Biaxial strain in the (0001) plane needed for a given maximum zone-centre phonon frequency without LO shift in MoS2 (P6_3/mmc)

At what biaxial strain in the (0001) plane does the maximum zone-centre phonon frequency without LO shift of MoS2 (P6_3/mmc) come to 474.0 cm⁻¹, within a tolerance of 0.6 cm⁻¹? Calculations with PBE+D3(BJ) in GPAW are used to find out. Calculations for this entry are available only at -3, -2, -1 and 0 %.

A first calculation at 0 % returns 470.4 cm⁻¹. The opening run sat at the end of the available range and fell short of the target. Only one direction is left to try, so −1 % follows, with a result of 474.2 cm⁻¹. This result lies within the tolerance, and the search ends. Between the runs, the value should pass through exactly 474.0 cm⁻¹ at about −0.95 %.